Which of 14 films with (11-20) faces has a surface energy of 0.72 J/m², within 0.05 J/m²? The surface energy is calculated with PET-OMAD-S+D3(BJ) in UPET, one candidate at a time.

From earlier calculations, the candidates have the following mean nearest-neighbour distances:

```
candidate         crystal structure    film  mean nearest-neighbour distance (Å)
NaNbSe2(11-20)             P6_3/mmc   7.0 Å                                 2.59
Al3As2P(11-20)                 P3m1   5.9 Å                                 2.38
Ga5As4P(11-20)                  R3m   7.9 Å                                 2.39
AlIn2AsP2(11-20)               P3m1   6.1 Å                                 2.45
GaCuTeS(11-20)                  R3m   7.9 Å                                 2.30
GaInN2(11-20)                  P3m1   8.5 Å                                 1.95
GaAlN2(11-20)                  P3m1   4.7 Å                                 1.84
AlBN2(11-20)                   P3m1  10.0 Å                                 1.60
MgZnSeS(11-20)                  R3m   8.1 Å                                 2.34
ScGaN2(11-20)                  P3m1  10.1 Å                                 1.94
Al2GaP3(11-20)                 P3m1   5.8 Å                                 2.32
GaInO3(11-20)                   R3c   7.9 Å                                 1.95
Ga3In2P5(11-20)                 R3m   5.9 Å                                 2.38
Cd5SeS4(11-20)                  R3m   6.2 Å                                 2.47
```

Guide for the search: in earlier results for films with (11-20) faces, a larger mean nearest-neighbour distance mostly came with a lower surface energy.

The calculation for Ga5As4P(11-20), the first candidate, gives 0.96 J/m².

The result is too high. With a larger mean nearest-neighbour distance of 2.47 Å, Cd5SeS4(11-20) is next and gives 0.65 J/m².

A straight line through the last two points reaches the target at a mean nearest-neighbour distance near 2.45 Å. Closest among the rest is AlIn2AsP2(11-20), with 2.45 Å, giving 0.96 J/m².

Outcome of the search: no crystal found. The guiding rule, applied to the data collected, narrows the mean nearest-neighbour distance of the wanted crystal to the range from 2.45 Å to 2.47 Å. No candidate left untried has a mean nearest-neighbour distance inside it. Closest so far: Cd5SeS4(11-20), at 0.65 J/m².